Which of 10 crystals that contain ruthenium has a shear modulus of 62 GPa, within 3 GPa? The shear modulus is calculated for one candidate at a time, with MACE-MPA-0 in MACE.

Earlier calculations report the volume per atom for all candidates. The values are collected in the following table.

| candidate | structure | volume per atom (Å³) |
|---|---|---|
| NiPd2RuSi8 | Cm | 15.255 |
| Ba3CaRu2S9 | P-3m1 | 24.363 |
| Sr3Ti2RuO9 | P4/mmm | 12.383 |
| RuWGe2 | Heusler | 14.694 |
| KLaRu2S6 | P4/mmm | 20.695 |
| Ti5Ru3 | P4/mmm | 14.970 |
| CoNiPtRu | P4mm | 12.925 |
| Ba2TiRuO6 | Amm2 | 13.407 |
| Al4CuRu | P4/mmm | 16.598 |
| Co2NiRuSi8 | R3m | 13.611 |

Earlier results for crystals that contain ruthenium show a trend. Those with a larger volume per atom mostly have a lower shear modulus. We use this to guide the choice.

For NiPd2RuSi8, the first candidate, the calculated shear modulus is 18 GPa.

The value falls short of the target. Sr3Ti2RuO9, whose volume per atom is smaller at 12.383 Å³, is calculated next. It gives 82 GPa.

The last two results, on a straight line, put the target near 13.280 Å³ in volume per atom. The nearest remaining candidate, Ba2TiRuO6 (13.407 Å³), gives 63 GPa.

This crystal meets the target. The search took three runs.